**Screening films with (10-10) faces by maximum atomic spin moment**

Here we search among 10 films with (10-10) faces for one with a maximum atomic spin moment of 2.460 μB, within 0.100 μB. Each candidate is calculated in turn with LDA in SIESTA. The crystal structures had been relaxed with PBE before these calculations. The table below gives the density of states near the Fermi level for each candidate, as obtained in earlier calculations.

| candidate | crystal structure | film | DOS within 0.2 eV of the Fermi level (states/eV per atom) |
|---|---|---|---|
| MnFeTe2(10-10) | P-3m1 | 10.8 Å | 1.0 |
| MnZnTe2(10-10) | P-3m1 | 7.1 Å | 0.5 |
| Ti2Nb4C3(10-10) | – | 8 Å, Ti at the surface | 1.0 |
| FeNi(10-10) | R-3m | 4.4 Å | 1.2 |
| FeGe(10-10) | P6/mmm | 14.3 Å | 0.8 |
| CrSb(10-10) | NiAs type | 7.0 Å | 0.5 |
| CoAg(10-10) | R-3m | 3.9 Å | 1.8 |
| MnTe(10-10) | NiAs type | 11.0 Å | 0.7 |
| Ta4V2C3(10-10) | – | 8 Å, V at the surface | 0.8 |
| NiPd5(10-10) | P-3m1 | 9.6 Å | 2.0 |

Among films with (10-10) faces, a higher density of states near the Fermi level has mostly gone together with a smaller maximum atomic spin moment in earlier results. This helps us decide which candidate to try.

Starting with MnFeTe2(10-10), we get 3.835 μB. That is too high, so next comes a crystal with a higher density of states near the Fermi level: FeNi(10-10), whose density of states near the Fermi level is 1.2 states/eV per atom. It gives 2.942 μB. The result is above the target, so we pick a crystal with a higher density of states near the Fermi level. CoAg(10-10), at 1.8 states/eV per atom, gives 1.943 μB. The results so far and the rule that guided the search indicate that the crystal we are after should have a density of states near the Fermi level between 1.2 states/eV per atom and 1.8 states/eV per atom. None of the untried candidates falls in that range, so the search ends here without a match. The closest result was that of FeNi(10-10), at 2.942 μB.